**Finding the shear strain between [100] and [001] that gives Zr4CoAu (I422) a chosen mean nearest-neighbour distance**

In this part I wanted to find out at which shear strain between [100] and [001] the mean nearest-neighbour distance of Zr4CoAu (I422) reaches 2.760 Å, within 0.001 Å. To answer this I ran calculations with PBE in VASP 6.6.1. Only 0, +1.2, +2.4 and +3.6 % could be used as settings in my runs.

I began with a run at 0 %, which gave 2.785 Å.

The starting setting was already at the limit of the range, and the value was too high, so only one direction was left to search. The run with +2.4 % gave 2.769 Å.

A straight line through the last two runs reaches the target at about +3.8 %. The nearest setting I could use was +3.6 %, and it gave 2.761 Å.

At +3.6 % I got 2.761 Å, which meets the target, so the search ended here after three runs.